## Biaxial strain in the (10-10) plane and the density of TaN (P-62m)

The runs below seek the biaxial strain in the (10-10) plane at which TaN (P-62m) has a density of 13.96 g/cm³, within 0.03 g/cm³. All of them were carried out with r2SCAN in VASP 6.6.1. Calculations in this data set can be run only at -1.5, -0.75, 0, +0.75 and +1.5 %, and no intermediate settings are available.

The search begins at 0 %, where the result is 14.18 g/cm³. The value so far was too high, and since stretching a crystal usually lowers its density, the search moved to +1.5 %, which gave 13.90 g/cm³. The results at 0 % and +1.5 % bracket the target. The next calculation is therefore done at +0.75 %, in between, and yields 14.04 g/cm³. Between the neighbouring settings +0.75 % and +1.5 % the result passes the target of 13.96 g/cm³, but neither of them lands within the tolerance, and no setting satisfies the search. The nearest result belongs to +1.5 %, with 13.90 g/cm³. Interpolating linearly between the two gives an estimate of about +1.18 %.